The search covers 10 crystals of three elements. Its aim is a Young's modulus of 42.41 GPa, within 7.00 GPa. Each step is one calculation with SevenNet-0 in SevenNet 0.13.0.

Each candidate has a volume per atom from earlier calculations. These values are collected in the table.

```
candidate  structure  volume per atom (Å³)
Si2Ge2Sn          Cm                  24.3
ScTlS2      P6_3/mmc                  23.4
Ge6TeSe5          Cm                  25.3
MnAl4Cu         I422                  15.2
ZnFeCo2       P4/mmm                  11.6
Zr3MoN4        P-6m2                  11.7
Si5SnC6         P3m1                  11.5
NaAgS           Pnma                  23.8
Mg4Cd3O7        Imm2                  14.2
V3CdN          Pm-3m                  12.7
```

Earlier results for crystals of three elements show a trend. Those with a larger volume per atom mostly have a lower Young's modulus. This guides the choice of candidate. The calculation for ZnFeCo2 comes first. Its Young's modulus is 151.87 GPa. The target is lower. Hence ScTlS2 is tried, whose volume per atom is larger at 23.4 Å³. Its value is 45.44 GPa. With this result the search is complete after two runs. This crystal is the answer.